## Screening crystals that contain lithium for a given product of resistivity and mean free path

The aim is to find, among 8 crystals that contain lithium, one with a product of resistivity and mean free path of 14.316 ×10⁻¹⁶ Ω m² (tolerance 0.300 ×10⁻¹⁶ Ω m²). Each candidate is calculated in turn with PBEsol in the unnamed plane-wave code.

From earlier calculations, the candidates have the following Fermi velocities:

```
candidate         mean Fermi velocity (×10⁵ m/s)
LiCu2 (P6/mmm)                             9.897
LiTiSe2 (P-3m1)                            3.506
LiPd (CsCl type)                           7.376
LiTiS2 (P-3m1)                             3.925
LiTiTe2 (P-3m1)                            3.101
LiCd (Fd-3m)                              10.374
LiPd (WC type)                             7.458
LiTiO2 (P-3m1)                             4.478
```

The choice is guided by earlier results for crystals that contain lithium: where the Fermi velocity is higher, the product of resistivity and mean free path is mostly smaller. The search begins with LiTiSe2, at 15.272 ×10⁻¹⁶ Ω m². Above the target, hence LiTiS2 next, whose Fermi velocity of 3.925 ×10⁵ m/s is higher. Result: 14.171 ×10⁻¹⁶ Ω m². That matches 14.316 ×10⁻¹⁶ Ω m² within tolerance, and this crystal is the one looked for, found after two runs.